### Finding the biaxial strain in its plane that gives ScBiTe2S (single layer) a target mean nearest-neighbour distance

Target: a mean nearest-neighbour distance of 2.9277 Å for ScBiTe2S (single layer), within 0.0020 Å. I vary the biaxial strain in its plane and calculate with MACE-MPA-0, using MACE. I can only run the calculation at 0, +1, +2 and +3 %.

First run, at 0 %: 2.9059 Å. Current result: too low. Because stretching a crystal usually moves its atoms apart, the next setting is +1 %. It gives 2.9164 Å. The last two points, joined by a straight line, put the target near +2.1 %. Closest available: +2 %. It gives 2.9270 Å. That meets the target of 2.9277 Å, and I end the search.